Here the thickness of a film with (11-20) faces is varied until the calculated band gap of GaIn3AsN3 (P3m1) lies within 0.040 eV of 0.222 eV. All runs use r2SCAN+rVV10 in the unnamed plane-wave code. The geometries entering the workflow had already been relaxed using PBEsol, not the method of the property calculations. Runs are possible only at the following settings: 3.6, 5.4, 7.1 and 8.9 Å.

A first calculation at 3.6 Å yields 1.628 eV. With the starting setting at the edge of what is available and its result above the target, the search can only proceed in one direction. It moves to 5.4 Å, where the calculation returns 0.242 eV. The target is met at 5.4 Å, with 0.242 eV, and the workflow finishes after two runs.